**Finding the pressure that gives MgZn2O3 (P-3m1) a target volume per atom**

The question here is at which pressure the volume per atom of MgZn2O3 (P-3m1) reaches 9.48 Å³, within 0.03 Å³, and we answer it with PBE calculations in CP2K 2026.2. Only the settings 0, 3, 6, 9 and 12 GPa are available for runs, so the search is limited to these.

At 0 GPa, the first calculation yields 10.12 Å³. Our current value is too high. Physics points the way here: pressure lowers the volume per atom. Following that, we moved to 3 GPa and obtained 9.94 Å³. Drawing a straight line through the last two results puts the target near 10.7 GPa, so we run at 12 GPa, the closest setting available, and get 9.47 Å³. This lies within the tolerance of the target, so the search ends here, after three runs.